Among 12 crystals that contain aluminium, which reaches a density of states at the Fermi level of 0.319 states/eV per atom to within 0.020 states/eV per atom? Calculations with GPAW at the PBEsol level, one crystal at a time, decide it.

Earlier calculations give the volume per atom of each candidate:

```
candidate   structure  volume per atom (Å³)
AlInSbAs          R3m                28.378
AlCuRh           P3m1                13.325
Mn2AlGaGe2       P4mm                14.511
Al2AsP           R-3m                17.050
AlAs        rock salt                18.137
NbAlW           P-6m2                16.418
Ti4Al2CN        P-3m1                13.289
AlCuIr           P3m1                13.435
Al2SbP           R-3m                19.276
AlW3            Fm-3m                15.365
Al2PN           P-4m2                14.827
YAl2Si2         P-3m1                19.645
```

The choice is guided by earlier results for crystals that contain aluminium: where the volume per atom is larger, the density of states at the Fermi level is mostly lower. First up is AlInSbAs: 0.020 states/eV per atom. Since the value is too low, we pick YAl2Si2 with its smaller volume per atom (19.645 Å³) and obtain 0.319 states/eV per atom. This lies close enough to the target of 0.319 states/eV per atom, which makes this crystal the answer.